To find the shear strain between [11-20] and [1-100] for which the band gap of MgCdSe2 (P3m1) is 1.751 eV (within 0.004 eV), I ran a series of r2SCAN calculations in VASP. Only 0, +1.2, +2.4 and +3.6 % can be used as settings.

I started at +1.2 %, which gives 1.774 eV. Because the result is too high and a single point gives no direction, the next run was at +2.4 %. It yields 1.748 eV. That is close enough to the target of 1.751 eV, and no further runs were needed. By interpolation between the runs, the value of exactly 1.751 eV corresponds to roughly +2.26 %.